One candidate at a time, SCAN calculations in VASP give the formation energy of 15 crystals that contain molybdenum, until one reaches -2.76 eV/atom within 0.10 eV/atom.

The candidates and their mean nearest-neighbour distances, as found in earlier calculations, are these:

| candidate | mean nearest-neighbour distance (Å) |
|---|---|
| HfMo3N4 (P2/m) | 2.18 |
| Nb2Mo3 (C2/m) | 2.71 |
| Hf2WMoSi8 (Cmm2) | 2.61 |
| BaWMoPbO8 (I-4) | 1.93 |
| MoSi2 (P6_222) | 2.55 |
| TiMoC (R3m) | 2.10 |
| Zr2HfMoSi4 (Pm) | 2.54 |
| Hf2WMoO10 (Pm) | 1.87 |
| Mo3P2C (R32) | 2.34 |
| Rh2WMo (P4/mmm) | 2.71 |
| Ta2MoO8 (Cmm2) | 1.85 |
| TiMo2N (P4/nmm) | 2.21 |
| MoN (WC type) | 2.18 |
| WMoSi2Ge2 (P4mm) | 2.60 |
| Pt2WMo (P4/mmm) | 2.68 |

Within crystals that contain molybdenum, earlier results link a larger mean nearest-neighbour distance to a higher formation energy in most cases. This points the search to the next candidate. We begin with WMoSi2Ge2. Its formation energy comes out as -0.20 eV/atom. To lower the result, we choose Ta2MoO8, whose mean nearest-neighbour distance of 1.85 Å is smaller. The calculation gives -2.72 eV/atom. That settles the search: this crystal is the one wanted.